# Which biaxial strain in its plane brings the ionisation energy of MoS2 (single layer) to a set value?

The task is to find the biaxial strain in its plane at which MoS2 (single layer) has an ionisation energy of 5.977 eV, within 0.005 eV. Calculations with HSE06@PBE in GPAW 26.7.0 provide the answer. A separate PBEsol relaxation fixed the crystal structures before this step. You can run the calculation only at -1.6, -0.8, 0, +0.8 and +1.6 %.

The search begins at 0 %, which gives 6.042 eV. This lies too high. To learn which way the value moves, a second run at -0.8 % follows, giving 6.009 eV.

Drawing a straight line through the last two results puts the target near -1.58 %. The run at -1.6 %, the nearest setting, gives 5.979 eV. This lies within the tolerance, so the search stops.